We run the unnamed code with PBE at several values of the strain along [001] under uniaxial stress until the volume per atom of La2NiS4 (I4/mmm) lies within 0.02 Å³ of 22.98 Å³. We restrict the calculations to the settings -3, -2, -1 and 0 %, since the setup admits no others.

Starting at −1 %, we find 23.09 Å³.

So far the value is too high. We know that stretching a crystal usually gives it more volume. The next run therefore uses −3 % and returns 22.85 Å³.

A straight line through the last two runs reaches the target at about −1.9 %. The nearest available setting is −2 %, and it gives 22.97 Å³.

With this result inside the tolerance around the target of 22.98 Å³, the search concludes after three runs.

Below we list the runs described so far, one row per run, in order of execution.

```
strain (%),volume per atom (Å³)
-1,23.09
-3,22.85
-2,22.97
```